Among 13 crystals of space group P3m1, which reaches a transverse speed of sound of 4.9 km/s to within 0.1 km/s? Calculations with UPET at the PET-OMAD-S level, one crystal at a time, decide it. The mean nearest-neighbour distance of each candidate is known from earlier calculations and listed below.

```
candidate    mean nearest-neighbour distance (Å)
CdHg3TeS3                                  2.564
TiTa2MoC2                                  2.140
Al2B6AsP7                                  2.033
Si5Ge4Sn3C4                                2.162
Si7Sn                                      2.384
Zn2CdHgS4                                  2.393
Zn6CdHgS8                                  2.350
HfTaWN3                                    2.178
Hf2TiC2N                                   2.219
In4B2Sb3P3                                 2.384
TaNb2WC2                                   2.157
AlGaIn2As4                                 2.505
ZnBeS2                                     2.155
```

Earlier results show that, for crystals of space group P3m1, the transverse speed of sound is mostly lower when the mean nearest-neighbour distance is larger. This guides which candidate comes next. We start with TaNb2WC2, which gives 2.7 km/s. Since the value is too low, we pick Al2B6AsP7 with its smaller mean nearest-neighbour distance (2.033 Å) and obtain 4.9 km/s. The result is within tolerance, so this is the crystal sought, and the search ends after two runs.